This search goes through 16 crystals of space group Pm, one at a time, until one shows a formation energy of -1.57 eV/atom within 0.08 eV/atom. Method: PBE in CP2K. Known mean nearest-neighbour distance of the candidates, taken from earlier calculations:

```
candidate    mean nearest-neighbour distance (Å)
HfNiIr2Si4                                  2.39
ReMo3Sb2S4                                  2.46
ZrHf3C2N2                                   2.28
Ni4Si3Ge                                    2.31
ZrPd3Si3Ge                                  2.53
WSi2GeO8                                    1.83
Cd8Te3Se2S3                                 2.67
Al5CuRh2                                    2.57
LaLuY2O6                                    2.27
AlGaIn3Sb5                                  2.76
HfTiV2Si4                                   2.48
TiPt3Si4                                    2.47
ZrNb3Si4                                    2.54
Zr3NiSi4                                    2.48
HfSi2SnO8                                   1.87
Pd2PtRuSi4                                  2.43
```

Earlier results for crystals of space group Pm show that those with a larger mean nearest-neighbour distance mostly have a higher formation energy. This guides the choice.

The first candidate is ZrPd3Si3Ge. Its formation energy comes out as -0.41 eV/atom. Since the value is too high, LaLuY2O6 is tried next for its smaller mean nearest-neighbour distance of 2.27 Å. It gives -3.44 eV/atom. Following a straight line through the last two results, a mean nearest-neighbour distance of about 2.43 Å should fit. Pd2PtRuSi4, with 2.43 Å, is the nearest remaining and gives -0.58 eV/atom. A straight line through the last two results puts the target at a mean nearest-neighbour distance of about 2.37 Å. Of those left, HfNiIr2Si4 comes nearest (2.39 Å) and gives -0.44 eV/atom. Contrary to the rule of thumb, HfNiIr2Si4 moved away from the target, so the mean nearest-neighbour distance is not all that matters. The search continues. Since the value is too high, ZrHf3C2N2 is tried next for its smaller mean nearest-neighbour distance of 2.28 Å. It gives -1.53 eV/atom. Found after five runs: this crystal is within the tolerance of the target value.